**Finding the pressure at which GaIn2As3 (Cmcm) reaches a target lattice parameter b**

The lattice parameter b of GaIn2As3 (Cmcm) depends on the pressure. Runs with PBEsol in VASP are used to find where it comes to 25.41 Å, within 0.04 Å. Runs can only be done at 0, 1, 2, 3 and 4 GPa. Nothing in between is available.

Starting at 0 GPa, the calculation returns 24.56 Å. Run 1 was at an end of the available range. The value was too low. The search continues on the one remaining side. Setting 1 GPa gives 24.57 Å. The target is still ahead in the same direction. At 2 GPa, the result is 24.65 Å. Right direction, but too short a step. The run at 4 GPa, further on, yields 25.43 Å. This lies within the tolerance, and the search ends. For exactly 25.41 Å, interpolation between the runs suggests about 3.95 GPa.